# A crystal with a set band gap among crystals that contain tin

Search over 12 crystals that contain tin. Target band gap: 1.01 eV within 0.08 eV. Each candidate is a separate RPBE calculation in GPAW. Relaxation of the structures preceded these runs and used PBE.

Already available for all candidates: the mean atomic mass.

```
candidate	structure	mean atomic mass (u)
KSn2BiO6	Pmm2	58.1
PtSnSe	P2_13	130.9
SnSiO4	Pmn2_1	35.1
Si5SnC6	P3m1	27.6
SiGe2SnO8	P2	35.0
TiSnPb2O6	Amm2	67.7
MnCu2SnSe2S2	P-42_1m	65.4
ZnCdSn4O6	Cm	62.4
Si4Ge5Sn	Imm2	59.4
LiTlSnSb2	P-4m2	114.7
NiCu2Sn	Cmcm	76.1
SiGe2Sn	Cm	73.0
```

Earlier results for crystals that contain tin show a trend. Those with a higher mean atomic mass mostly have a smaller band gap. This guides the choice of the next candidate. The search starts with SiGe2Sn, which gives 0.00 eV. The value is too low, so the search moves to a lower mean atomic mass. SiGe2SnO8 has 35.0 u, and its result is 1.89 eV. A straight line through the last two results puts the target at a mean atomic mass of about 52.7 u. KSn2BiO6 comes nearest among those left, at 58.1 u. It gives 1.06 eV. This is the crystal that was looked for. The search ends here.